This entry tracks a search for the strain along [0001] under uniaxial stress that brings the volume per atom of AlGaSbAs (R3m) to 26.76 Å³, within 0.02 Å³, using PBE calculations in VASP. Bear in mind that we can only look at 0, +0.5, +1 and +1.5 %, since those are the settings for which runs can be done here.

The search begins at 0 %, which gives 26.71 Å³. The value so far is too low. Since stretching a crystal usually gives it more volume, the next setting to try is +1 %, which gives 26.88 Å³.

A straight-line estimate through the last two runs lands at about +0.29 %. Since +0.5 % is the nearest available setting, that was run next, giving 26.79 Å³. No setting reaches the target within the tolerance. The target of 26.76 Å³ lies between the results for 0 % and +0.5 %, which are neighbours, but neither is close enough. The nearer one is +0.5 %, with 26.79 Å³. A straight line between the two results would hit the target at about +0.31 %.

Each run discussed above appears in the table below, in the order it was performed.

```
strain (%)  volume per atom (Å³)
0                          26.71
1                          26.88
0.5                        26.79
```